## Finding a target band gap among crystals that contain tin

Question: which of 10 crystals that contain tin has a band gap of 1.024 eV, within 0.100 eV? Method: revTPSS in VASP 6.6.1, one candidate per run. Structures were relaxed beforehand with PBEsol. The mean atomic mass of each candidate is already known and listed below.

| candidate | structure | mean atomic mass (u) |
|---|---|---|
| SiSn | I-4m2 | 73 |
| Sr2HfSnO6 | I4/m | 57 |
| Ba4HfTi2SnO12 | Amm2 | 57 |
| Cu3AuSn4 | C2/m | 108 |
| In2Au3Sn | C2/m | 157 |
| SiSn | wurtzite | 73 |
| SiSnC2 | P3m1 | 43 |
| Ge7Sn | R3m | 78 |
| BaCaSn2O6 | P4/mmm | 51 |
| Li4ZnAg2Sn | R3m | 53 |

Among crystals that contain tin, those with a higher mean atomic mass mostly have a smaller band gap. The search uses this as a guide. First candidate: Li4ZnAg2Sn, with a band gap of 0.000 eV. The value falls short. Moving to a lower mean atomic mass, the next candidate is SiSnC2 (43 u). It gives 1.085 eV. This crystal is the match. The search took two runs.